Which of 8 crystals of space group P312 has a band gap of 1.937 eV, give or take 0.080 eV? To answer this, we calculate the band gap of one candidate after another, using PBEsol in CP2K 2026.2. The structures entering these calculations come from an earlier relaxation with r2SCAN.

The mean atomic mass of every candidate is known in advance and is given in the following table.

| candidate | mean atomic mass (u) |
|---|---|
| CaBiAsO6 | 47 |
| Al10WMo | 46 |
| SrPtTeO6 | 56 |
| SrBiAsO6 | 52 |
| TiAl10W | 42 |
| TaAl10W | 53 |
| BaBiAsO6 | 57 |
| NbAl10W | 46 |

The choice of candidates is guided by earlier results for crystals of space group P312, in which a higher mean atomic mass mostly comes with a larger band gap.

We begin the search with CaBiAsO6, obtaining a band gap of 1.839 eV. The result lies below the target. Following the rule of thumb, we pick a crystal whose mean atomic mass is higher, namely SrBiAsO6 (52 u), and obtain 1.883 eV. The search among the crystals is complete, since this one meets the target of 1.937 eV.